We determine the biaxial strain in the (11-20) plane at which the density of YSc4In2N7 (R3m) reaches 6.027 g/cm³ within 0.020 g/cm³, using PET-OMAD-S calculations in UPET 0.3.1. Calculations are available only at the following settings: -3, -2, -1 and 0 %.

An initial run at 0 % gives 5.907 g/cm³. The current value is too low. Since stretching a crystal usually lowers its density, the next run uses -2 % and gives 6.078 g/cm³. Taking the last two results as linear gives about -1.4 % for the target. The nearest available setting is -1 %, with 5.992 g/cm³. The target of 6.027 g/cm³ falls between the results of the adjacent settings -2 % and -1 %, and neither result lies within the tolerance, so no setting qualifies. The best available is -1 %, giving 5.992 g/cm³. Interpolating linearly gives an estimate of about -1.4 %.